To find where the band gap of ScAlGa2O6 (P1) equals 5.590 eV within 0.006 eV, we vary the biaxial strain in the (100) plane and calculate each setting with PBE0+D3(BJ)-ATM in the unnamed plane-wave code. We use crystal structures that were previously relaxed with PBEsol. We compute this quantity only at 0, +0.5, +1 and +1.5 %.

A first calculation at 0 % gives 5.631 eV. Because the first run sits at an extreme setting and its value exceeds the target, every remaining candidate lies on one side. The next run uses +0.5 % and yields 5.593 eV. This meets the target: +0.5 % gives 5.593 eV.